Locating a crystal of required mean nearest-neighbour distance among crystals of space group Imma

Which of 11 crystals of space group Imma has a mean nearest-neighbour distance of 1.892 Å, within 0.030 Å? The mean nearest-neighbour distance is calculated with PET-OMat-S+D3(BJ) in UPET 0.3.1, one candidate at a time.

The search is guided by the mean atomic mass, which is known for all candidates:

| candidate | mean atomic mass (u) |
|---|---|
| YAlSe3 | 70.6 |
| Hf2GeN4 | 69.4 |
| Sr3SiO | 61.4 |
| Ge2SiN4 | 32.8 |
| Na2AlNiF7 | 24.1 |
| TiSnS4 | 49.1 |
| ZrHfSi2S2 | 65.0 |
| MgF2 | 20.8 |
| HfSnS4 | 70.9 |
| BaPbO3 | 78.5 |
| SrZrO3 | 45.4 |

Among crystals of space group Imma, earlier results show a common trend: the higher the mean atomic mass, the larger the mean nearest-neighbour distance, in most cases. This trend directs the search.

First, ZrHfSi2S2 is calculated, with a mean nearest-neighbour distance of 2.577 Å. Since the value exceeds the target, we turn to a crystal with a lower mean atomic mass, MgF2 (20.8 u). Its result is 1.920 Å. With a result this close to 1.892 Å, this crystal is the one looked for, and the search is complete.